We search for the share of Se replaced by S at which the lattice parameter a of PbSe (single layer) reaches 4.205 Å within 0.008 Å, using r2SCAN calculations in GPAW 26.7.0. The available settings are limited to 0, 37.5, 50, 87.5 and 100 %.

A first run at 50 % gives a value of 4.303 Å.

The result lies above the target, so we probe 100 % to see which way the value moves. This run gives 4.210 Å.

This satisfies the tolerance, and the search concludes.